Among 14 films with (100) faces that contain oxygen, we look for one with an electron affinity of 1.5 eV, within 0.2 eV. The electron affinity is calculated for one candidate at a time with PBE in CP2K. The crystal structures used here had been relaxed beforehand with a different method, PBEsol. The starting point is the band gap of each candidate, which earlier calculations have already supplied:

| candidate | crystal structure | film | band gap (eV) |
|---|---|---|---|
| Sr2HfSnO6(100) | I4/m | 8.5 Å | 2.41 |
| RbAuO2(100) | Cmcm | 4.7 Å | 1.61 |
| TiSnO4(100) | I-4m2 | 5.8 Å | 2.06 |
| TiSiO4(100) | Cmmm | 6.2 Å | 3.22 |
| HfVO4(100) | Cmmm | 6.5 Å | 0.57 |
| LaTaSi2O8(100) | I-4m2 | 6.9 Å | 3.19 |
| KLaTi2O6(100) | I-42m | 10.9 Å | 2.41 |
| NbAlO4(100) | C2/m | 17.4 Å | 3.16 |
| WO3(100) | P4/ncc | 10.5 Å | 1.46 |
| BaCO3(100) | C2/m | 13.5 Å | 3.98 |
| ScTaO4(100) | Cmmm | 6.7 Å | 1.39 |
| RbNaLi2O2(100) | Pmn2_1 | 3.4 Å | 1.61 |
| MgSiO3(100) | Pnma | 4.9 Å | 3.32 |
| Al2In2S5O(100) | C2 | 18.1 Å | 0.92 |

Earlier results for films with (100) faces that contain oxygen show that those with a larger band gap mostly have a smaller electron affinity. This trend guides the choice among the candidates.

Starting with NbAlO4(100), we find an electron affinity of 4.6 eV.

The result is above the target. Turning to a crystal with a larger band gap, we pick BaCO3(100) (3.98 eV) and get 1.3 eV.

This result is within the tolerance, and so this crystal is the answer to the search.